The thickness of a film with (100) faces is sought at which FeNi (Pmmn) has a net spin moment per atom of 1.675 μB, with a tolerance of 0.006 μB. Calculations with PBEsol in VASP decide the question. Calculations are available only at the following settings: 3.8, 5, 6.3 and 7.5 Å.

Starting at 6.3 Å, the result is 1.721 μB. The value is above the target. To find which way the setting must move, a second run is made at 3.8 Å, which gives 1.787 μB.

The last step went the wrong way, so the next run is at 7.5 Å, on the other side. It gives 1.671 μB. The tolerance is met, and no further runs are needed. The search took three runs.

All runs described above are listed below in the order in which they were made.

\begin{tabular}{lr}
\hline
thickness (Å) & net moment per atom (μB) \\
\hline
6.3 & 1.721 \\
3.8 & 1.787 \\
7.5 & 1.671 \\
\hline
\end{tabular}